Searching crystals of space group P312 for a given formation energy

Goal: find, among 9 crystals of space group P312, a crystal with a formation energy of -2.081 eV/atom, within 0.050 eV/atom. We run MACE-MPA-0+D3(BJ) in MACE on one candidate at a time.

Here's the mean atomic mass of each candidate, which we already know:

```
candidate  mean atomic mass (u)
GeSnO4                       43
SiPbCl6                      56
SiGeO4                       27
BiSbI6                      137
ScInCu2O4                    44
Si3GeO8                      24
SnSiO4                       35
TiGeO4                       31
CaSbAsO6                     37
```

So to pick the next candidate, we lean on what earlier results show for crystals of space group P312: those with a higher mean atomic mass mostly have a higher formation energy. The first candidate is GeSnO4, which gives -1.608 eV/atom. Too high. Next is Si3GeO8, whose mean atomic mass is lower at 24 u, and it gives -2.671 eV/atom. From a straight line through the last two results, the target sits at about 35 u in mean atomic mass. Nearest of the remaining candidates is SnSiO4 (35 u), which gives -2.199 eV/atom. Fitting a straight line through the last two results, we'd want a mean atomic mass of roughly 38 u. CaSbAsO6 comes closest among the rest at 37 u. It gives -2.084 eV/atom. So the search stops here: this crystal is the one, found after four runs.